## Tuning the mean nearest-neighbour distance of GaP (zinc blende) by biaxial strain in the (001) plane

Target: a mean nearest-neighbour distance of 2.3524 Å for GaP (zinc blende), within 0.0010 Å. Setting varied: biaxial strain in the (001) plane. Method: LDA in CP2K 2026.2. The data set covers -0.75, 0, +0.75 and +1.5 % and no other settings.

The search begins at -0.75 %, with a result of 2.3330 Å. The value so far is too low. Since stretching a crystal usually moves its atoms apart, the next run uses +0.75 %. It gives 2.3460 Å. Drawing a straight line through the last two results puts the target near +1.49 %. The closest setting we can use is +1.5 %. The result is 2.3526 Å. The result is within the tolerance, so no further run is needed.